At what pressure does the band gap of GaHgCl4 (P-1) reach 4.167 eV, within 0.004 eV? Calculations with B3PW91 in VASP answer this. The structures were relaxed beforehand with HSE06+D3, a different method. Only a limited set of settings is available. It consists of 0, 1, 2 and 4 GPa.

We start at 0 GPa. The result is 4.271 eV.

At the end of the range, the first run gave a value that is too high. That leaves settings on one side only. Next is 1 GPa, which gives 4.198 eV.

The change helped, but the target is not reached yet. Next is 2 GPa, further along. It gives 4.167 eV.

This is within the tolerance. The search ends.